Among 9 crystals of space group Im-3m, the search looks for one whose transverse speed of sound comes to 2.41 km/s, give or take 0.08 km/s, calculating candidates one by one with PET-OMat-S in UPET.

For every candidate, the volume per atom is known from previous calculations, as the following table shows.

| candidate | volume per atom (Å³) |
|---|---|
| Cs4Cd3PbBr12 | 37.3 |
| Al4RhRu3 | 13.5 |
| Ga4Fe | 17.3 |
| Sc4AlRu3 | 17.1 |
| Pd3Sn7 | 23.3 |
| Ti4Ni7Ge6 | 13.5 |
| Al4NiRu3 | 13.2 |
| AgS3 | 17.5 |
| AlNi4Ge3 | 12.7 |

In earlier calculations on crystals of space group Im-3m, a larger volume per atom has mostly been accompanied by a lower transverse speed of sound, which gives the search a sensible direction.

1. The calculation begins with Ti4Ni7Ge6 and returns 2.78 km/s.
2. Since the value is above the target, the search moves to a crystal with a larger volume per atom, namely Sc4AlRu3 (17.1 Å³), which gives 3.06 km/s.
3. The result for Sc4AlRu3 does not follow the rule of thumb and ends up further from the target. Clearly the volume per atom is not everything, and the search proceeds. Since the value is above the target, the search moves to a crystal with a larger volume per atom, namely Pd3Sn7 (23.3 Å³), which gives 1.04 km/s.
4. A straight line through the last two results puts the target at a volume per atom of about 19.1 Å³. Of the crystals left, AgS3 comes closest with 17.5 Å³, and it gives 2.43 km/s.

The result sits close enough to the target to settle the matter, and the search ends with this crystal after four runs.